### Which of the crystals of four elements has the effective hole mass we want

We look for a crystal with an effective hole mass of 2.33 mₑ, within 0.05 mₑ, among 13 crystals of four elements, calculating one candidate after another with PW91 in VASP 6.6.1. The structures used here come from an earlier relaxation with PBE, a different method from the one used for the values.

Previous calculations supply the minimum direct gap of all the candidates, gathered in the table below.

| candidate | minimum direct gap (eV) |
|---|---|
| Al2GaInP4 (P-4m2) | 1.64 |
| Al2GaInN4 (P-4m2) | 1.64 |
| MgPb4Te2Se3 (R3m) | 0.65 |
| LuYGa2O6 (P4/mmm) | 3.01 |
| GePb4Te2Se3 (Cm) | 0.47 |
| Ba2ZrTiO6 (P4/mmm) | 2.27 |
| Li2TaAsO6 (R3) | 3.15 |
| Ca2TiSnO6 (P4/mmm) | 2.43 |
| CsYSO (Pmm2) | 1.50 |
| Al2GaInSb4 (P-4m2) | 0.30 |
| Tl12Br8NF (P4/m) | 1.04 |
| CdPb4Te2Se3 (Cm) | 0.68 |
| CsInSO (Pmm2) | 0.50 |

Earlier results for crystals of four elements show that those with a larger minimum direct gap mostly have a larger effective hole mass as well, which helps to guide the choice.

The first candidate is CsYSO, with an effective hole mass of 0.93 mₑ. Since the value is below the target, a crystal with a larger minimum direct gap comes next. Li2TaAsO6, whose minimum direct gap is 3.15 eV, yields 2.30 mₑ. That settles it: this is the crystal that meets the target of 2.33 mₑ.